# Selecting from crystals that contain indium by mean nearest-neighbour distance

The task: find, among 11 crystals that contain indium, a crystal whose mean nearest-neighbour distance equals 1.936 Å to within 0.050 Å. PET-OMAD-S calculations in UPET handle one candidate at a time. For each candidate, the mean atomic mass is already known:

| candidate | mean atomic mass (u) |
|---|---|
| InBi2 (P6/mmm) | 177.59 |
| AlGaInSb3 (P3m1) | 96.13 |
| Al2GaInN4 (Pm) | 36.82 |
| LuInN2 (P4/mmm) | 79.45 |
| InB3N4 (P-43m) | 25.41 |
| GaIn2SbP2 (P3m1) | 80.51 |
| ScAlIn2O6 (R3) | 39.76 |
| InSb7 (Im-3m) | 120.89 |
| In5Sb2AsP2 (Cm) | 95.45 |
| LaSc6InN8 (C2/m) | 39.72 |
| Ga2InSbP2 (P3m1) | 73.00 |

For crystals that contain indium, earlier results link a higher mean atomic mass mostly to a larger mean nearest-neighbour distance. We pick candidates with this in mind.

LaSc6InN8 comes first. Its mean nearest-neighbour distance is 2.209 Å.

The result exceeds the target. Next comes InB3N4, whose mean atomic mass is lower at 25.41 u, and it yields 1.705 Å.

A straight line through the last two results places the target at a mean atomic mass of about 31.97 u. Among the remaining candidates, Al2GaInN4 comes nearest, with 36.82 u, and gives 1.924 Å.

With this the target 1.936 Å is reached, and this crystal is our answer. The search uses three runs.